Finding the strain along [1-100] under uniaxial stress that gives MgCdGeSnO6 (R3) a chosen volume per atom

For MgCdGeSnO6 (R3), we search for the strain along [1-100] under uniaxial stress at which the volume per atom equals 10.946 Å³ within 0.009 Å³. All runs use PET-MAD-S 1.6 in UPET. The set of possible settings consists of -2, -1, 0, +1 and +2 % and nothing in between.

We start at -1 % and obtain 10.863 Å³.

We know that stretching a crystal usually gives it more volume. With the current value too low, this points to +1 %, which yields 10.951 Å³. With this run the target 10.946 Å³ is met within the tolerance. The search is complete after two runs.